### Biaxial strain in the (001) plane needed for a chosen band gap in Si2GeN4 (P2_1/m)

Target: a band gap of 3.76 eV for Si2GeN4 (P2_1/m), within 0.01 eV. I vary the biaxial strain in the (001) plane and calculate with GFN1-xTB, using tblite. The available settings are -0.8, 0, +0.8 and +1.6 %, and nothing in between.

At 0 % the result is 3.69 eV. The result is too low. With only one point I do not know which way to move, so I run +1.6 %: 3.51 eV. The last two points, joined by a straight line, put the target near -0.62 %. Closest available: -0.8 %. It gives 3.76 eV. That meets the target of 3.76 eV, and I end the search.